Setting the density of TiPdGe (half-Heusler) by variation of pressure

The aim is to find the pressure that brings the density of TiPdGe (half-Heusler) to 7.950 g/cm³, within a tolerance of 0.040 g/cm³. The calculations are carried out with LDA in SIESTA. The accessible settings are limited to 0, 5, 10 and 20 GPa, and the answer is therefore confined to these values.

The series began at 0 GPa, with a result of 7.546 g/cm³. Given that pressure raises the density, a value that is too low indicates on which side the next setting should lie. Accordingly, 5 GPa was chosen and gave 7.766 g/cm³.

The last two results, joined by a straight line, indicate roughly 9.2 GPa. At 10 GPa, the closest setting, the result was 7.971 g/cm³. The result agrees with the target of 7.950 g/cm³ within the tolerance, so no further runs are needed. The search took three runs.